The biaxial strain in the (010) plane is to be found at which AlIn2As3 (Cc) has an in-plane stress of 2.14 GPa, within 0.20 GPa. Calculations are done with PET-OMAD-S in UPET. Runs can be performed at the following settings only: -2, -1, +1 and +2 %.

The first run is made at -1 %. Result: -1.09 GPa. The value so far is too low. Since more stretching needs more tensile stress, +1 % was run next. It gave 1.09 GPa.

The last two runs, joined by a straight line, point to about +2.0 %. At +2 %, the nearest available, 2.14 GPa is obtained. The target is reached within the tolerance, and the search is stopped.